Among 16 crystals of three elements, a crystal with a maximum zone-centre phonon frequency without LO shift of 111 cm⁻¹ within 20 cm⁻¹ is sought. The candidates are calculated one after another with r2SCAN+D4 in the unnamed plane-wave code. For each candidate, the volume per atom obtained in earlier calculations is given in the table below.

```
candidate                  volume per atom (Å³)
BiSI (Pnma)                              31.491
GaAlSb2 (Pmn2_1)                         28.818
RbPF6 (R-3)                              13.877
RbCdF3 (cubic perovskite)                17.107
LuGaO3 (R-3)                             11.431
KBiO2 (P4mm)                             17.420
Rb4Br3Cl (Im-3m)                         33.610
Al2AsP (P3m1)                            21.488
AlAgS2 (P6_3/mmc)                        19.390
Ca2MgO3 (P-3m1)                          12.165
Hg5TeSe4 (I-4m2)                         30.338
InAlN2 (P3m1)                            12.828
Ga2BP3 (Imm2)                            16.869
RbAsF6 (R-3)                             14.718
LiAlSe2 (I-42d)                          22.883
SrCu2O2 (I4_1/amd)                       14.418
```

The choice of candidates was guided by earlier results for crystals of three elements, according to which those with a larger volume per atom mostly show a lower maximum zone-centre phonon frequency without LO shift.

The first candidate is SrCu2O2, for which a maximum zone-centre phonon frequency without LO shift of 614 cm⁻¹ is obtained.

The result lies above the target. Accordingly, BiSI, whose volume per atom of 31.491 Å³ is larger, is calculated next and gives 295 cm⁻¹.

To lower the result, a crystal with a larger volume per atom is selected: Rb4Br3Cl (33.610 Å³). Its calculation yields 105 cm⁻¹.

The target of 111 cm⁻¹ is reached within the tolerance, and the search was completed after three runs with this crystal.